Density as a selection criterion for crystals of space group R3 that contain silicon

The task is to find, among 10 crystals of space group R3 that contain silicon, one with a density of 7.157 g/cm³ ± 0.100 g/cm³. The candidates are calculated one after another with MACE-MPA-0 in MACE.

For all candidates the mean atomic mass is known in advance:

| candidate | mean atomic mass (u) |
|---|---|
| Zn4SiGeSn2O12 | 39.58 |
| Ru4Si3C | 62.57 |
| Zn4SiGe3O12 | 34.97 |
| Si7Sn | 39.41 |
| ZnCuSi2O6 | 28.11 |
| Co3RuSi4 | 48.78 |
| Co3PdSi4 | 49.44 |
| SiGe7 | 67.06 |
| Co3WSi3Ge | 64.69 |
| Co3IrSi4 | 60.17 |

The choice is guided by a trend seen in earlier results for crystals of space group R3 that contain silicon: where the mean atomic mass is higher, the density is mostly higher.

For Ru4Si3C, chosen first, the result is 8.182 g/cm³.

The result is above the target. The next candidate should have a lower mean atomic mass, and Co3PdSi4 (mean atomic mass 49.44 u) gives 7.120 g/cm³.

This crystal is the one sought, and the search ends.